### Searching among crystals of space group Pmm2 for a given electron–phonon coupling constant

We look among 12 crystals of space group Pmm2 for one with an electron–phonon coupling constant of 0.329, within 0.010. The candidates are calculated one after the other with PBEsol, using the unnamed plane-wave code.

Earlier calculations give the Fermi velocity for every candidate, as set out in the following table.

| candidate | mean Fermi velocity (×10⁵ m/s) |
|---|---|
| AgIrW2 | 3.9 |
| Ag3Au | 11.4 |
| NiPtMo2 | 3.3 |
| AgPtMo2 | 3.8 |
| TaWC2 | 3.7 |
| TaMoN2 | 4.5 |
| AgIrWMo | 3.9 |
| Al2CuAg | 8.5 |
| PtRhMo2 | 5.3 |
| NiPdSi2 | 6.3 |
| TiNbN2 | 2.9 |
| AlCuRu2 | 2.8 |

For crystals of space group Pmm2, previous results indicate that the electron–phonon coupling constant is mostly smaller where the Fermi velocity is higher. The search makes use of this when choosing the next crystal. The search begins with Al2CuAg, for which the calculation gives 0.295. Since the value falls short of the target, the next candidate should have a lower Fermi velocity. This is NiPdSi2, at 6.3 ×10⁵ m/s, which yields 0.322. So NiPdSi2 is the crystal sought, with a value of 0.322 against 0.329, found after two runs in all.